Identifying a crystal of suitable elastic constant C11 among crystals that contain silver

To find an elastic constant C11 of 21.65 GPa within 3.00 GPa among 16 crystals that contain silver, the candidates are calculated one by one with PET-MAD-S 1.6 in UPET 0.3.1.

For each candidate, the volume per atom is known from earlier calculations and is given below.

```
candidate    structure  volume per atom (Å³)
MgAg4Sb2          R-3m                  21.0
SrAgSeCl        P4/nmm                  24.5
InCuAgAu          P3m1                  17.5
K2AgI3           P-3m1                  38.0
La2ZnGaAg4        R-3m                  21.7
Y3AgAs2Te2       P-4m2                  31.5
LuZnAgP2          P3m1                  18.6
Ag2SnBi          P-6m2                  23.6
TiGaAgPd         F-43m                  15.6
AgSn3       Cu3Au type                  24.4
Li5AgCl6         P-3m1                  17.6
Ag4AsCl           R-3m                  20.2
CuAgPdBi         F-43m                  18.0
AgSn2As2          R-3m                  23.8
BaLaAg4          F-43m                  24.2
CdAg         CsCl type                  18.8
```

Within crystals that contain silver, earlier results link a larger volume per atom to a smaller value of elastic constant C11 in most cases. The candidates are chosen accordingly.

The search starts with Li5AgCl6, whose elastic constant C11 comes out as 61.15 GPa. Too high a value calls for a larger volume per atom, so SrAgSeCl (24.5 Å³) follows. It gives 77.27 GPa. The calculation for SrAgSeCl did not bring the result closer to the target, which shows that factors other than the volume per atom play a part. The search goes on. To bring the value down, the next candidate is Y3AgAs2Te2, with a larger volume per atom of 31.5 Å³. Its result is 43.14 GPa. From a linear estimate, the target corresponds to a volume per atom of about 35.9 Å³. The search continues with K2AgI3, whose volume per atom of 38.0 Å³ is nearest, and obtains 20.76 GPa. With this result the search for a crystal matching 21.65 GPa is complete.